We have 14 crystals that contain iodine and want the one whose effective hole mass is 0.68 mₑ, give or take 0.03 mₑ. Using PBEsol in VASP 6.6.1, we compute the effective hole mass candidate by candidate.

Here is the band gap for each candidate, taken from earlier calculations.

```
candidate	structure	band gap (eV)
K2IBr	P4/mmm	4.01
Ca6As2PI3	C2/m	1.40
Cs2CdPbI6	Fm-3m	1.01
RbIF2	R-3m	2.53
SrLi4Se2I2	P4/mmm	1.99
Ca2PI	R-3m	1.48
FePI	Pmn2_1	0.32
Na3Li3I2Cl4	P2/m	2.96
CsPbI3	P4/mbm	1.32
Cs2Pb2I2BrCl3	Pmmm	1.31
KNa3I4	Pm-3m	3.44
Cs2Mg2I3Br3	P-6m2	3.48
LiI	wurtzite	4.32
K2SeI3Br3	R3m	0.86
```

Earlier results give a guide for crystals that contain iodine: when the band gap is larger, the effective hole mass is mostly larger as well.

The first candidate, Ca2PI, comes out at 0.64 mₑ.

That is too low, so next we take a crystal with a larger band gap: RbIF2, whose band gap is 2.53 eV. It gives 1.98 mₑ.

The value is too high. Going to a smaller band gap, the next candidate is SrLi4Se2I2 at 1.99 eV, giving 0.66 mₑ.

This is the crystal we were looking for, found after three runs.